Here are 11 crystals of space group Cm. We want one whose density comes to 4.030 g/cm³, within 0.200 g/cm³. Candidates are calculated one after another with HSE06 in the unnamed plane-wave code.

The following table lists the known mean atomic mass of each candidate:

```
candidate,mean atomic mass (u)
ZrNbV4,64.65
CaCu2SnSe3S,69.36
TaAg2Pt2,157.37
HgCdSe2,117.74
Al2CoPd6,83.49
Zn3CdSe4,78.05
ZnInCuSe3,80.11
ZnAlCuSe3,65.47
ZnGaCuSe3,72.59
Si2GeC,35.20
Pb4Se5S3,109.99
```

The choice of candidates draws on a trend seen in crystals of space group Cm. There, a higher mean atomic mass mostly goes with a higher density.

First up is Al2CoPd6, with a result of 9.569 g/cm³. The result is too high. The next pick is Si2GeC, with a lower mean atomic mass of 35.20 u. It returns 3.931 g/cm³. This crystal matches 4.030 g/cm³ closely enough. The search is over.